Calculations with PBE in CP2K 2026.2 are used to find the biaxial strain in the (111) plane at which the strain normal to the plane of NaF (rock salt) comes to -0.6 %, allowing a deviation of 0.1 %. It should be understood that results can be obtained solely at -2, -1, +1 and +2 %.

A first calculation at -2 % yields 1.3 %. The value obtained so far is too high. Since a crystal that is stretched in a plane usually gets thinner across it, the next run is made at -1 %, which gives 0.7 %.

On a linear estimate from the preceding two runs, the target should be met near +1.2 %. The next run is at +1 %, the nearest setting available, and gives -0.7 %. It agrees with the target of -0.6 % within the tolerance, which concludes the search.